Finding the biaxial strain in the (0001) plane at which GaInN2 (P3m1) reaches a chosen mean nearest-neighbour distance

In this exercise we ask at which biaxial strain in the (0001) plane the mean nearest-neighbour distance of GaInN2 (P3m1) reaches 1.967 Å, within 0.001 Å. We answer the question with LDA calculations in SIESTA 5.4.2. Keep in mind that runs are available only at -3, -2, -1 and 0 %, so the answer has to be one of these values.

At 0 %, where we start, the calculation gives 1.985 Å. Our current result is too high, and we know that stretching a crystal usually moves its atoms apart. This tells us which side of the range to search, and the next run, with -1 %, gives 1.978 Å. The linear estimate based on the last two runs is about -2.6 %. Since -3 % is the nearest setting we have, we run there and find 1.963 Å. Fitting a straight line through the last two runs, we expect the target at about -2.5 %, so the next run is at -2 %, the nearest possible setting. It gives 1.970 Å. At this point the search stops without success: the settings -3 % and -2 % are adjacent, their results bracket the target of 1.967 Å, and both lie outside the tolerance. The nearest result belongs to -2 % and is 1.970 Å. A straight line through the two points crosses the target near -2.4 %.